## Which share of S replaced by Te gives GeS (rock salt) the wanted volume per atom

I looked for the share of S replaced by Te that brings the volume per atom of GeS (rock salt) to 19.711 Å³, within 0.200 Å³, using MS2 in VASP 6.6.1 and trying one setting after another. I should add that I can only run the calculations at 0, 25, 50 and 75 % and at nothing in between.

To begin with I tried 75 %, which gave 24.274 Å³. With the first run at the very end of the range and its value too high, there was just one direction left to go. 25 % came next and gave 21.364 Å³. The change was in the right direction, only too small, so I moved further to 0 %. That gave 19.579 Å³. Since this lies within the tolerance, the search was complete after three runs.